I looked for the strain along [001] under uniaxial stress that brings the mean nearest-neighbour distance of Al4SbAs3 (P-43m) to 2.518 Å, within 0.001 Å, using PBE in GPAW. Runs are limited to -3, -1.5, 0, +1.5 and +3 %, and no other settings are available.

First run: −3 %, giving 2.514 Å.

The value so far is too low. Since stretching a crystal usually moves its atoms apart, the next setting to try is −1.5 %, which gave 2.518 Å. This one is inside the tolerance, which ends the search.